The question is at which pressure the density of Zn2Cd3HgTe6 (P3m1) reaches 5.834 g/cm³, within 0.040 g/cm³. Calculations with PBE in VASP 6.6.1 answer it. No runs can be made at settings other than 0, 1.5, 3, 4.5 and 6 GPa.

Run 1: 1.5 GPa. Result: 6.045 g/cm³.

The current value is too high. It is known that pressure raises the density. The next setting is chosen on that basis. The run uses 0 GPa. It gives 5.823 g/cm³.

This value is within the tolerance around the target of 5.834 g/cm³. The search is complete after two runs.

By interpolation, the setting for exactly 5.834 g/cm³ is about 0.07 GPa.